**Target shear modulus among crystals that contain oxygen**

PET-OMAD-S calculations in UPET 0.3.1, one candidate at a time, seek a shear modulus of 130 GPa (within 2 GPa) among 12 crystals that contain oxygen. The table lists the volume per atom of each candidate, as obtained in earlier calculations.

| candidate | structure | volume per atom (Å³) |
|---|---|---|
| LuBi2IO4 | P4/mmm | 17.84 |
| MgCdO2 | P4/mmm | 11.55 |
| HfSn3O8 | Immm | 12.25 |
| Li2TaSbO6 | P4/m | 11.25 |
| VGaO4 | Cmcm | 11.50 |
| HfSO | P2_13 | 14.89 |
| WSeO6 | P4mm | 13.01 |
| MgTiO3 | R-3 | 10.19 |
| NbGaO4 | P2/c | 10.61 |
| AlInO3 | R3c | 10.22 |
| HfSi2SnO8 | Cmmm | 10.02 |
| Ba2TiSnO6 | Fm-3m | 13.29 |

In earlier results for crystals that contain oxygen, the shear modulus is mostly lower where the volume per atom is larger. Candidates are chosen accordingly. For WSeO6, the first candidate, the shear modulus is 66 GPa. To bring the value up, HfSi2SnO8 with a smaller volume per atom (10.02 Å³) is calculated next: 131 GPa. With the result inside the tolerance of the target, this crystal is the one sought. The search took two runs.